Finding the thickness of a film with (110) faces that gives HgZnTe2 (I-42d) a chosen band gap

For HgZnTe2 (I-42d), we search for the thickness of a film with (110) faces that brings the band gap to 1.952 eV, allowing a deviation of 0.020 eV. All runs use HSE06 in the unnamed plane-wave code. Only the following settings are available for runs: 6.7, 8.9, 11.1 and 13.4 Å.

The first run, at 13.4 Å, gives 1.590 eV.

An initial calculation at the limit of the range gave a value below the target. Only settings in one direction are therefore left, and 11.1 Å follows with 1.690 eV.

The change was in the right direction but too small. Going further, to 6.7 Å, we find 1.943 eV.

Since this is within the tolerance, the search is finished after three runs.